### A crystal with the target effective electron mass among crystals of four elements

Which of 13 crystals of four elements has an effective electron mass of 1.81 mₑ, within 0.06 mₑ? To answer this, I calculated the effective electron mass of one candidate after another with PBEsol in CP2K. Prior to these calculations, the crystal structures were relaxed with PBE.

The table below gives the band gap of every candidate, taken from earlier calculations.

| candidate | band gap (eV) |
|---|---|
| ZrHfSi2O8 (Pm) | 4.10 |
| SrCaSn2O6 (P4/mmm) | 0.91 |
| SrZrAl2O6 (R32) | 3.50 |
| ScGaInN3 (C2/m) | 1.67 |
| SiGeSnO6 (P2) | 2.71 |
| Ba2TaBiO6 (Fm-3m) | 2.61 |
| CsCrP2Se7 (C2) | 0.73 |
| KLuTi2O6 (Amm2) | 2.38 |
| ScAlIn2N4 (P-42m) | 1.30 |
| Sc2Al3BN6 (P3m1) | 2.17 |
| YSc3Al2N6 (C2) | 0.43 |
| Sr2HfTiO6 (P4/mcc) | 2.53 |
| ScAlB2N4 (P-42m) | 2.01 |

For crystals of four elements, earlier calculations show that the effective electron mass mostly rises with the band gap: a larger band gap usually comes with a larger effective electron mass. This guided my choice.

The first candidate is SiGeSnO6, whose effective electron mass comes out as 0.47 mₑ. The value is below the target. Moving to a larger band gap, I calculated ZrHfSi2O8, whose band gap is 4.10 eV, and found 1.82 mₑ. This crystal is therefore the one I was looking for.